Goal: find the thickness of a film with (110) faces at which the electron affinity of CdSe (zinc blende) reaches 4.696 eV, within 0.020 eV. Calculations with PBEsol in PySCF are used to answer this. For the structures, a prior PBE relaxation was used. We can run at 6.6, 8.8, 11 and 13.2 Å, with nothing in between.

The search starts at 8.8 Å, which gives 4.481 eV. That is too low, and one run does not show which way to move, so a second run goes at 11 Å. It gives 4.587 eV. That step went the right way but not far enough, so the next run goes further, to 13.2 Å. It gives 4.707 eV. Close enough to 4.696 eV. Done after three runs.